At which biaxial strain in the (001) plane does TiTa5C6 (C2/m) reach an in-plane stress of 18.5 GPa, within 2.0 GPa? We determine this by r2SCAN calculations with VASP 6.6.1. No settings other than -3, -1.5, +1.5 and +3 % can be used for a run.

We begin with -1.5 %, which yields -10.3 GPa. Known from physics: more stretching needs more tensile stress. With the current value too low, the search moves to +1.5 % and obtains 9.4 GPa. From a linear estimate through the two most recent runs, the target should lie at about +2.9 %. The next run is at +3 %, the nearest available setting, and gives 17.9 GPa. This lies within the tolerance around the target of 18.5 GPa, so the search ends after three runs.